# Search among crystals that contain oxygen for a target effective hole mass

Among 9 crystals that contain oxygen, the one with an effective hole mass of 1.224 mₑ, within 0.030 mₑ, is sought. The effective hole mass is calculated with rVV10 in VASP for one candidate at a time. The crystal structures used here had been relaxed beforehand with r2SCAN. Values of band gap from earlier calculations are given for each candidate in the following table.

| candidate | band gap (eV) |
|---|---|
| Sc2AlGaO6 (P-6m2) | 3.148 |
| Li7NbO6 (R3) | 3.816 |
| Li7TaO6 (R3) | 4.478 |
| ZrSnO3 (P4mm) | 1.291 |
| Li7VO6 (R3) | 1.818 |
| LuScAl2O6 (P2_1/c) | 3.007 |
| Lu2SO2 (Ima2) | 2.138 |
| CaTi2PbO6 (P4mm) | 2.017 |
| Lu2O3 (R-3c) | 3.862 |

Among crystals that contain oxygen, earlier results show that the effective hole mass is mostly larger where the band gap is larger. The candidates are chosen with this in mind.

As the first candidate, Sc2AlGaO6 is calculated, and its effective hole mass comes out as 1.179 mₑ.

This result is below the target, so a crystal with a larger band gap is taken next: Li7NbO6, whose band gap is 3.816 eV. It gives 1.226 mₑ.

This crystal is therefore accepted as the one looked for, and the search is concluded.